## Finding the pressure that gives CdFeO2 (P4/mmm) a set Fermi velocity

SIESTA calculations with PBEsol guide the search. The target is a Fermi velocity of 3.675 ×10⁵ m/s for CdFeO2 (P4/mmm), within 0.004 ×10⁵ m/s. We vary the pressure. Only a fixed set of settings is available: 0, 1.5, 3 and 4.5 GPa.

At 0 GPa the calculation gives 3.589 ×10⁵ m/s. With the first run placed at the extreme end of the range and its result too low, the search could only move in one direction. 3 GPa was therefore tried next, giving 3.649 ×10⁵ m/s. The linear estimate from the last two runs is about 4.3 GPa. The nearest setting we can use is 4.5 GPa. The result is 3.675 ×10⁵ m/s. This lies within the tolerance of the target, so the search ends.

The table below gives the runs in the sequence they were made.

```
pressure (GPa)  mean Fermi velocity (×10⁵ m/s)
0                                        3.589
3                                        3.649
4.5                                      3.675
```